This search looked for the strain along [1-100] under uniaxial stress that gave NaLiS2 (P6_3/mmc) a mean nearest-neighbour distance of 2.4300 Å, within 0.0002 Å. The mean nearest-neighbour distance was calculated with PBEsol, using GPAW 26.7.0. Because runs were possible at -1.6, -0.8, 0, +0.8 and +1.6 % only, the search was restricted to this set of settings.

A first run was made at +1.6 %. It gave 2.4305 Å. At this point the value was too high. From physics, stretching a crystal usually moves its atoms apart. Following this, 0 % was run next and gave 2.4289 Å. A straight line through the last two runs reached the target at about +1.10 %. The nearest available setting was +0.8 %, which gave 2.4297 Å. The search ended without a suitable setting. The target of 2.4300 Å lay between the results for +0.8 % and +1.6 %, which are neighbouring settings, but neither result was within the tolerance. The closer one was +0.8 %, with 2.4297 Å, and a straight line between the two results reached the target at about +1.10 %.